The target is a band gap of 1.381 eV for NbAlPb2O6 (P4/mmm), within 0.010 eV. I varied the biaxial strain in the (001) plane and calculated each setting with mBJ in VASP 6.6.1. I took structures that had already been relaxed with PBE. Any run would have to use one of -1, 0, +1 and +2 %.

I started at +2 %. That gives 1.263 eV.

My first run sat at the very end of the available settings. Its value came out too low. So the search can only move in one direction. I ran +1 % next. The result is 1.319 eV.

A straight line through the last two runs reaches the target at about -0.1 %. The nearest available setting is 0 %, which gives 1.384 eV.

This one is within the tolerance. The search is finished.